### Matching a prescribed volume per atom within a set of crystals of space group P4/mmm

Which of 14 crystals of space group P4/mmm has a volume per atom of 14.8 Å³, within 1.0 Å³? I calculate the volume per atom candidate by candidate with PBE in VASP.

The candidates and their known mean atomic masses:

| candidate | mean atomic mass (u) |
|---|---|
| InBiSe4 | 107 |
| Bi2Se3 | 131 |
| Pr3Mo | 130 |
| CsHoCu | 120 |
| HgTe | 164 |
| Ti2Ga3 | 61 |
| PdW2Si5 | 77 |
| GaAs5 | 74 |
| OsTe | 159 |
| ZrRuN2 | 55 |
| AlNi | 43 |
| TbGa2O3 | 58 |
| Ta5Si | 155 |
| SrRuN2 | 54 |

Earlier results for crystals of space group P4/mmm show that those with a higher mean atomic mass mostly have a larger volume per atom. I use this to guide the choice of the next candidate.

For the first candidate, Bi2Se3, the result is 37.2 Å³.

Since the result exceeds the target, I choose AlNi, with a lower mean atomic mass of 43 u. It yields 12.1 Å³.

Drawing a straight line through the last two results gives a mean atomic mass of about 52 u for the target. Of those left, SrRuN2 is closest, at 54 u. The result is 14.9 Å³.

This is the crystal sought. The search is complete.